# Finding the share of Se replaced by Te that gives Zr2SeS3 (single layer) the wanted lattice parameter b

The aim here is to find the share of Se replaced by Te at which Zr2SeS3 (single layer) has a lattice parameter b of 6.3841 Å, within 0.0040 Å. The calculations use PBEsol in GPAW 26.7.0. Keep in mind that results exist only at 0, 25, 50, 75 and 100 %.

At 0 %, the first result is 6.3258 Å. At the end of the range, the first run gave a value that is too low. That leaves settings on one side only. Next is 25 %, which gives 6.3426 Å. Still short of the target, though moving the right way. Going on to 50 % gives 6.3596 Å.

A straight line through the last two runs reaches the target at about 86 %. The nearest available setting is 75 %, which gives 6.3755 Å. Going by a straight line through the last two runs, the target should be at about 89 %. Running at the nearest setting, 100 %, gives 6.3946 Å. Neither 75 % nor 100 % gives a result within the tolerance, although the target of 6.3841 Å lies between them and no setting sits in between. The best available is 75 %, which gives 6.3755 Å. Drawing a straight line between the two results, the target would be reached at roughly 86 %.